Which of 12 crystals of space group Pmmm has a density of 4.98 g/cm³, within 0.30 g/cm³? The density is calculated for one candidate at a time, with PBEsol in Quantum ESPRESSO.

Already available for all candidates: the mean atomic mass.

<table>
<tr><th>candidate</th><th>mean atomic mass (u)</th></tr>
<tr><td>Ti2GaRh</td><td>67.09</td></tr>
<tr><td>Ti2INF2</td><td>45.77</td></tr>
<tr><td>Co2Ni3Pt3</td><td>109.90</td></tr>
<tr><td>Ti2NbVS8</td><td>41.34</td></tr>
<tr><td>AlCuAgPt</td><td>98.37</td></tr>
<tr><td>YAl2InN4</td><td>39.21</td></tr>
<tr><td>ZrTiO4</td><td>33.85</td></tr>
<tr><td>ZrHfTi2O8</td><td>41.12</td></tr>
<tr><td>Cu3Pd3Si2</td><td>70.76</td></tr>
<tr><td>TiVGe2</td><td>61.02</td></tr>
<tr><td>ZrHfO4</td><td>55.62</td></tr>
<tr><td>ZrTi2MoSi4</td><td>49.41</td></tr>
</table>

Guide for this search: among crystals of space group Pmmm, those with a higher mean atomic mass mostly have a higher density. This comes from earlier results.

Candidate 1 is AlCuAgPt. The calculated density is 11.53 g/cm³.

The result is above the target. ZrTi2MoSi4 has a lower mean atomic mass (49.41 u) and is tried next. It gives 5.47 g/cm³.

Linear estimate: mean atomic mass about 45.45 u. Closest left: Ti2INF2, at 45.77 u. Value: 4.97 g/cm³.

This is the crystal the search was for. The search ends.